The aim is to find, among 9 crystals of space group Amm2, one with a density of 9.5 g/cm³, within 0.2 g/cm³. Candidates are calculated one by one with PBEsol in VASP 6.6.1. Each candidate's mean atomic mass is known in advance and listed below.

```
candidate	mean atomic mass (u)
Mg3CdF8	28
Al2In2SbAs2P	73
ZrHfCo4Si2Ge2	71
Cu2AgSn	88
CrSnPb2S6	78
Ag3Sn4	114
Ni2PdPt3Si3	99
ZrHf3O8	63
Mg4H7F	10
```

Among crystals of space group Amm2, earlier results link a higher mean atomic mass to a higher density in most cases. The search uses this. The first candidate is Ni2PdPt3Si3, with a density of 12.3 g/cm³. This is too high, so the next candidate has a lower mean atomic mass: Al2In2SbAs2P, at 73 u. It gives 4.6 g/cm³. Drawing a straight line through the two latest points gives a mean atomic mass near 90 u, so Cu2AgSn (88 u) is next. It gives 9.5 g/cm³. That matches the target of 9.5 g/cm³, so this is the crystal sought. The search ends after three runs.